Calculations at the r2SCAN level in VASP were used to locate the strain along a shortest lattice vector under uniaxial stress at which GeSnSe2S2 (single layer) attains an ionisation energy of 5.953 eV, to within 0.020 eV. Runs can be carried out only at -2, -1, 0, +1 and +2 %, with no intermediate settings.

The first run, at 0 %, gives 6.146 eV. The result lies above the target. Because the direction of change is not yet known, a second run at +1 % was performed, which gives 6.239 eV. According to a linear estimate from the last two runs, the target is reached at about −2.1 %. At −2 %, the closest available setting, we find 5.943 eV. The result lies close enough to 5.953 eV to fall within the tolerance, and no further runs are needed.